At what biaxial strain in the (001) plane does the density of AlB2N3 (Cm) come to 2.853 g/cm³, within a tolerance of 0.007 g/cm³? This is settled by calculations at the rev-vdW-DF2 level in VASP. Calculations are, however, available only at -2.4, -1.2, 0, +1.2 and +2.4 %, so the answer must be drawn from these settings alone.

We begin at 0 %, which gives 2.794 g/cm³.

It is known that stretching a crystal usually lowers its density. As the result obtained so far is too low, the search moves accordingly to -2.4 %, where the value is 2.853 g/cm³. The target of 2.853 g/cm³ is thereby met to within the tolerance, and the search stops here.